For ZrAl2PbO6 (P4/mmm), the pressure that gives a volume per atom of 9.62 Å³, within 0.03 Å³, is sought here with PET-OMAD-S in UPET. The accessible settings are limited to 0, 4, 8, 12 and 16 GPa, and no intermediate values can be run.

The search starts at 0 GPa, which gives 10.14 Å³.

Physically, pressure lowers the volume per atom. The value so far being too high, the next run uses 4 GPa and produces 9.95 Å³.

Drawing a straight line through the last two results points to about 10.9 GPa. At 12 GPa, the nearest setting available, the result is 9.62 Å³.

This meets the target of 9.62 Å³ within the tolerance, and no further runs are needed after three runs.